At which biaxial strain in the (110) plane does the minimum direct gap of Bi2SeO2 (I4/mmm) come to 1.25 eV, within 0.03 eV? Calculations with LDA in FLEUR are used to answer this. Before these calculations, the crystal structures were relaxed with PBEsol. Calculations are available only at the following settings: 0, +1.2, +2.4 and +3.6 %.

The first setting tried is 0 %, and the value there is 1.42 eV.

The first run was made at a setting at one end of the range, and its value was too high, so only settings on one side remain. The next run therefore uses +2.4 %, which gives 1.17 eV.

A straight line through the last two runs reaches the target at about +1.6 %. The nearest available setting is +1.2 %, which gives 1.30 eV.

Here the search finishes with no setting inside the tolerance. The results for +1.2 % and +2.4 %, which sit next to each other among the available settings, bracket the target of 1.25 eV. The nearest result is that of +1.2 %, 1.30 eV, and a linear estimate puts the target at about +1.7 %.